# Finding the pressure at which Ta (bcc) has the desired volume per atom

The aim is to find the pressure at which the volume per atom of Ta (bcc) comes to 17.6 Å³, within 0.1 Å³. Calculations with PET-MAD-S 1.6 in UPET are used for this. Runs can be carried out at the following settings only: 0, 2, 4, 6 and 8 GPa.

The search begins at 2 GPa, with a result of 17.9 Å³. It is known that pressure lowers the volume per atom. With the current value too high, this points to 6 GPa as the next setting, which gives 17.4 Å³.

A linear estimate through the two latest runs gives about 4.4 GPa. The run at the nearest setting, 4 GPa, yields 17.6 Å³. This agrees with the target of 17.6 Å³ within the tolerance. The search stops.